Search over biaxial strain in the (001) plane for a target density of AlFeRe2 (Pmmm)

Using GPAW with PBEsol, I looked for the biaxial strain in the (001) plane at which the density of AlFeRe2 (Pmmm) came to 14.29 g/cm³, allowing a deviation of 0.01 g/cm³. Runs were possible at -2.25, -1.5, -0.75 and 0 % and at no other settings.

The starting point was 0 %, and the run there gave 14.12 g/cm³.

With the result too low, I used the fact that stretching a crystal usually lowers its density to pick the side of the next step. −1.5 % gave 14.25 g/cm³.

Drawing a straight line through the last two results put the target at roughly −1.96 %, so I ran the closest available setting, −2.25 %. It gave 14.29 g/cm³.

Since that was close enough to 14.29 g/cm³, no further runs were needed.